For TiH2 (fluorite) we search for the pressure that gives a lattice parameter a of 4.381 Å within 0.003 Å. Each run is a PBE calculation in VASP. The setup allows runs at 0, 2, 4 and 6 GPa and at nothing in between.

A first calculation at 0 GPa yields 4.423 Å. The current result is too high. It helps to recall that pressure usually shortens the lattice parameters. Following that, we moved to 4 GPa, with a result of 4.383 Å. This is within the tolerance, and the search is complete after two runs.